So for Li2NbBiO6 (R3), we're looking for the biaxial strain in the (10-10) plane where the mean nearest-neighbour distance comes out at 1.974 Å, within 0.001 Å. The runs are PBE, done in VASP 6.6.1. Runs are possible at -2, -1, 0, +1 and +2 %. That's the full list.

First run: 0 %. Result: 1.985 Å. Right now we are too high. Here is the physics: stretching a crystal usually moves its atoms apart. That points to −2 %. The result is 1.965 Å. Draw a straight line through the last two runs. It hits the target at about −1.1 %. The nearest setting we can use is −1 %. There we get 1.974 Å. That is close enough to 1.974 Å. The search is done after three runs.